The aim is to find the shear strain between [001] and [110] that gives AlSb (zinc blende) a band gap of 1.542 eV, within 0.020 eV. This is worked out with a series of calculations using HSEsol in VASP. The crystal structures were relaxed beforehand with PBEsol, a different method from the one used for these values. The choice is limited to the settings that can actually be calculated, namely 0, +1.8, +3.6 and +5.4 %.

The search opens at +5.4 %, with a result of 1.378 eV. The opening run sat at one end of the range of settings, and its value was too low. With only one direction left to explore, we move to +1.8 %, which produces 1.663 eV. The last two runs, joined by a straight line, reach the target at roughly +3.3 %. So the next run is at +3.6 %, the nearest setting available, giving 1.528 eV. That is close enough, and the search ends.